### The density of crystals that contain fluorine: looking for a match

We search 12 crystals that contain fluorine for a density of 2.31 g/cm³, allowing 0.10 g/cm³ either way. One candidate at a time, the density is calculated with PBEsol in VASP 6.6.1.

The mean atomic mass of the candidates is already available and is listed here.

```
candidate,mean atomic mass (u)
KNa2ScF6 (Fm-3m),24.4
Tl3SeO4F (I4/mcm),86.1
Sr2Fe2S2OF2 (I4/mmm),45.0
InPOF5 (C2/m),32.1
Na2IF (P4/mmm),48.0
FeCuPt2F12 (P-1),46.1
RbKNiF6 (F-43m),33.0
RbNaF2 (R-3m),36.6
Na3YF6 (P2_1/c),27.2
KVAgF6 (F-43m),34.7
Rb2MgF4 (I4/mmm),38.7
CsAsF6 (R-3m),40.2
```

We can use what earlier results tell us about crystals that contain fluorine. In these, the ones with a higher mean atomic mass mostly also have a higher density, and this steers the search.

The first candidate is RbNaF2, and its density comes out at 3.60 g/cm³. The result is above the target. We therefore move to a lower mean atomic mass and try KNa2ScF6 (24.4 u), which gives 2.32 g/cm³. That makes this crystal the one we wanted, and the search is done.